Locating the shear strain between [010] and [100] at which Co3Ni4PtSi4 (Pm) attains a target mean nearest-neighbour distance

This study identifies, by calculation, the shear strain between [010] and [100] required for the mean nearest-neighbour distance of Co3Ni4PtSi4 (Pm) to equal 2.316 Å within 0.001 Å. All runs use PBE as implemented in VASP. No settings other than 0, +1.2, +2.4 and +3.6 % were included in the calculations.

The search begins at 0 %, where the value is 2.319 Å. The starting setting lay at the end of the available range and produced a value that was too high. Only settings on one side are thus admissible, and +1.2 %, tested next, gives 2.315 Å. As this matches 2.316 Å within the tolerance, the procedure is complete after two runs.